# Tuning the surface energy of TaWN2 (P-6m2) by thickness of a film with (11-20) faces

Using VASP 6.6.1 with PBEsol, we searched for the thickness of a film with (11-20) faces that brought the surface energy of TaWN2 (P-6m2) to 2.422 J/m², within a tolerance of 0.020 J/m². Only the settings 4.3, 5.8, 7.2 and 8.7 Å were available for the calculations.

We started at 5.8 Å and obtained 2.543 J/m². The first value was too high. To find the direction of change, a run at 8.7 Å was added, yielding 2.418 J/m². With this value within the tolerance, the search ended.